## Search over biaxial strain in the (111) plane for a target strain normal to the plane in TmYAg2 (Heusler)

At which biaxial strain in the (111) plane does the strain normal to the plane of TmYAg2 (Heusler) come to -0.9 %, within 0.1 %? The question was answered with PBE calculations carried out in VASP. Runs are available at -1.5, -0.75, +0.75 and +1.5 % and at no other settings, which means the setting in question can only be one of these.

The initial run is made at -0.75 % and gives 0.6 %. It is known that a crystal that is stretched in a plane usually gets thinner across it. With the current value too high, this pointed the search toward +1.5 %, and the run there gave -1.0 %. This satisfies the tolerance, and the search is complete.